### Finding the strain along [110] under uniaxial stress that gives GaCuSe2 (I-42d) a target transverse strain

The question addressed here is what strain along [110] under uniaxial stress gives GaCuSe2 (I-42d) a transverse strain of -0.291 %, to within 0.030 %. Each step is a calculation with MACE-MPA-0, carried out in MACE. The available settings are limited to -1, -0.5, +0.5 and +1 %.

Starting at -1 %, the value obtained is 0.303 %. The current value is too high, and a crystal that is stretched in one direction usually shrinks across it. The search therefore continued with -0.5 %, which produced 0.152 %.

From a linear estimate the target should lie at roughly +0.97 %. The run is made at +1 %, the closest available setting, and returns -0.307 %. This meets the target within the tolerance, and the search finished after three runs.